Among 13 crystals of space group I4mm, we look for one with a shear modulus within 7 GPa of 183 GPa. Calculations with PBEsol in VASP are run for one candidate at a time.

Earlier calculations give the mean nearest-neighbour distance of each candidate, as listed in the table below.

```
candidate     mean nearest-neighbour distance (Å)
Hf2MoC2N                                    2.215
K4Mg4Sb3As                                  3.048
LaIrSi3                                     2.526
Cs2SnBrCl5                                  2.743
VSiGe                                       2.578
LaGa3Pt                                     2.618
TaNbVC3                                     2.125
K4Li4Se3S                                   2.789
Cs2InAgBrCl5                                2.788
SnPb2Se2S                                   2.946
WSiGe                                       2.629
YNbPd                                       2.837
K4Li4SeS3                                   2.742
```

In crystals of space group I4mm, as earlier results show, the shear modulus is mostly lower where the mean nearest-neighbour distance is larger. This points to which candidate to take. The search starts with SnPb2Se2S, which gives 30 GPa. The result is below the target. We therefore turn to a crystal with a smaller mean nearest-neighbour distance, namely LaIrSi3 (2.526 Å), and obtain 71 GPa. The value falls short of the target, which points to a crystal with a smaller mean nearest-neighbour distance. TaNbVC3 has 2.125 Å, and its calculation gives 216 GPa. A straight line through the last two results puts the target at a mean nearest-neighbour distance of about 2.216 Å. Among the remaining candidates, Hf2MoC2N comes nearest, with 2.215 Å, and gives 184 GPa. This is the crystal we were looking for, so the search ends here.